The question is at which pressure the volume per atom of Ti2GePbO6 (P4/mmm) reaches 11.27 Å³, within 0.05 Å³. Calculations with PET-OMAD-S in UPET 0.3.1 answer it. Calculations can be performed at 0, 5, 10 and 20 GPa and at no other setting.

The first setting is 0 GPa. It yields 11.68 Å³. The last result was too high. It follows from physics that pressure lowers the volume per atom. The search accordingly proceeds to 5 GPa. The run gives 11.38 Å³. The result moved toward the target but did not reach it. So the search continues to 20 GPa. It gives 10.68 Å³. The target lies between the results at 5 GPa and 20 GPa. The next run is at 10 GPa, between the two. It gives 11.12 Å³. The settings 5 GPa and 10 GPa are neighbours in the range. The target of 11.27 Å³ lies between their results. Neither result is within the tolerance. The closer one is 5 GPa, with 11.38 Å³. A straight line between the two results reaches the target at about 7.1 GPa.

All runs from this protocol are collected in the following table. They appear in the order of execution.

<table>
<tr><th>pressure (GPa)</th><th>volume per atom (Å³)</th></tr>
<tr><td>0</td><td>11.68</td></tr>
<tr><td>5</td><td>11.38</td></tr>
<tr><td>20</td><td>10.68</td></tr>
<tr><td>10</td><td>11.12</td></tr>
</table>